Which of 13 crystals that contain platinum has a density of 13.062 g/cm³? A deviation of up to 0.300 g/cm³ is accepted. The density is computed with PBEsol in Quantum ESPRESSO 7.5, for one crystal after another. The search uses the known mean atomic mass of each candidate, given below.

\begin{tabular}{lrr}
\hline
candidate & structure & mean atomic mass (u) \\
\hline
FeCo6Pt & P4/mmm & 75.57 \\
TaGaPt & half-Heusler & 148.58 \\
Fe2CoNi2Pt3 & Pmmm & 109.16 \\
Cu3Pt & C2/m & 96.43 \\
NiPtSi & Amm2 & 93.95 \\
Pt6Si2Ge & P31m & 144.36 \\
Ta2PtW & P4/mmm & 185.20 \\
VPt4Ge & P-6m2 & 150.65 \\
PtW2Si5 & P4/mmm & 87.90 \\
YPt2Sn & Heusler & 149.44 \\
TiPtGe & half-Heusler & 105.19 \\
Cr3Pt & P6\_3/mmc & 87.77 \\
Rb2PtBr6 & Fm-3m & 93.94 \\
\hline
\end{tabular}

Earlier results for crystals that contain platinum show that those with a higher mean atomic mass mostly have a higher density. This guides the choice of candidates. Pt6Si2Ge is calculated first. It gives 16.298 g/cm³. The value is too high. Fe2CoNi2Pt3 is calculated next, because its mean atomic mass of 109.16 u is lower. The result is 14.418 g/cm³. A straight line through the last two results puts the target at a mean atomic mass of about 83.77 u. Among the remaining candidates, Cr3Pt comes nearest, at 87.77 u. It gives 11.849 g/cm³. The linear estimate through the last two points is a mean atomic mass of about 97.87 u. No remaining candidate matches it exactly. Cu3Pt is nearest, at 96.43 u, and gives 12.952 g/cm³. The sought crystal has been found. No further candidates are checked.